Finding the right share of P replaced by As for a chosen onset of strong absorption in MgP4 (P2_1/c)

The task is to find the share of P replaced by As at which MgP4 (P2_1/c) has an onset of strong absorption of 2.97 eV, within 0.04 eV, using HSE06 calculations in VASP. Not every setting is open to calculation. Runs can be carried out at 0, 12.5, 50, 75 and 100 % only.

The search opens at 100 %, with a result of 2.26 eV. A shortfall at the very edge of the range tells us where not to look. The search therefore continues on the one remaining side with 75 %, which returns 2.36 eV. Closer, but not close enough. Pushing on to 50 % gives 2.56 eV. The direction was right but the distance was not, so 12.5 % comes next, with a result of 2.86 eV. Heading the right way but not yet there, the next calculation goes on to 0 %. It returns 2.99 eV. Close enough: the search is complete. Strictly, interpolation between the runs suggests 2.97 eV is hit at about 1.9 %.